## Searching crystals of space group R-3c that contain oxygen for a wanted band gap

Goal: among 8 crystals of space group R-3c that contain oxygen, one with a band gap of 4.28 eV, within 0.10 eV. I run revPBE in FLEUR on the candidates one after the other. All geometries come from an earlier relaxation with PBEsol. The table below gives the mean atomic mass of each candidate, which I already had.

| candidate | mean atomic mass (u) |
|---|---|
| YAlO3 | 32.8 |
| Lu2O3 | 79.6 |
| LaFeO3 | 48.6 |
| Ga2O3 | 37.5 |
| YGaO3 | 41.3 |
| LiNbO3 | 29.6 |
| Al2O3 | 20.4 |
| AlBO3 | 17.2 |

For crystals of space group R-3c that contain oxygen, earlier results suggest that when the mean atomic mass is higher, the band gap is mostly smaller. That guides my next pick. First run: YAlO3, with a band gap of 5.16 eV. That is too high, so next is a crystal with a higher mean atomic mass: YGaO3, at 41.3 u. It gives 4.22 eV. That matches 4.28 eV within tolerance, so I have my crystal.